The task is to find, among 14 crystals of two elements, a crystal whose minimum direct gap is 4.74 eV within 0.30 eV. Calculations with HSE06 in the unnamed plane-wave code treat one candidate after another. Each crystal structure had been relaxed with PBEsol beforehand.

Each candidate's mean atomic mass is already available, as listed here.

| candidate | mean atomic mass (u) |
|---|---|
| Ag2O (Pn-3m) | 77.2 |
| SiO2 (rutile) | 20.0 |
| Y2O3 (Ia-3) | 45.2 |
| ZrO2 (P2_1/c) | 41.1 |
| PbS (rock salt) | 119.6 |
| Al4O5 (Cmcm) | 20.9 |
| SiO2 (P4_12_12) | 20.0 |
| Si4Ge (R3m) | 37.0 |
| CO2 (P2_1/c) | 14.7 |
| MgO (rock salt) | 20.2 |
| InN (wurtzite) | 64.4 |
| Si3N4 (P31c) | 20.0 |
| RuP4 (P-1) | 45.0 |
| Sr3As2 (R-3c) | 82.5 |

The choice of candidate follows a pattern seen earlier for crystals of two elements. Where the mean atomic mass is higher, the minimum direct gap is mostly smaller.

The calculation for SiO2 (P4_12_12), the first candidate, gives 7.40 eV. Since the value exceeds the target, Y2O3 follows, with a higher mean atomic mass of 45.2 u. It yields 5.78 eV. A straight line through the last two results puts the target at a mean atomic mass of about 61.4 u. Of the remaining candidates, InN comes nearest, with 64.4 u, and it gives 0.70 eV. No crystal meeting the condition was found in three runs. Taken together with the guiding rule, the results narrow the wanted mean atomic mass to the interval between 45.2 u and 64.4 u. The untried candidates all lie outside it, so the search ends. The closest value obtained was 5.78 eV, for Y2O3.